The question is which biaxial strain in its plane brings the electron affinity of PtSeS (single layer) to 4.10 eV, within 0.01 eV. Runs with BLYP in Quantum ESPRESSO 7.5 are used to find it. Structural relaxation preceded these calculations and was done with r2SCAN. Each calculation must use one of the settings -3, -1.5, 0, +1.5 and +3 %. Settings outside this list are not available.

Starting at +3 %, the calculation returns 4.33 eV.

The first run was made at an extreme setting. Its result was too high. This left only the settings on one side as candidates. The next choice was 0 %, which gave 4.19 eV.

A linear estimate from the last two results points to about -1.9 %. The run at -1.5 %, the closest available setting, gives 4.12 eV.

The last step went the right way but not far enough. The next run is at -3 %, further on. It gives 4.10 eV.

The result meets the target of 4.10 eV within the tolerance. No further run is needed, and the search ends after four runs.